Thickness of a film with (0001) faces as a means of setting the work function of Li (hcp)

The following runs, performed with revPBE in PySCF 2.15.1, seek the thickness of a film with (0001) faces that brings the work function of Li (hcp) to 3.35 eV, with a tolerance of 0.01 eV. The calculations start from structures that had already been relaxed at the PBEsol level. Calculations are available only at the following settings: 5, 10, 15 and 20 Å.

Starting at 10 Å, the value obtained is 3.43 eV.
As the result exceeds the target and the direction of change is not yet known, a further run follows at 15 Å, giving 3.35 eV.
This value meets the target of 3.35 eV within the tolerance, which concludes the search.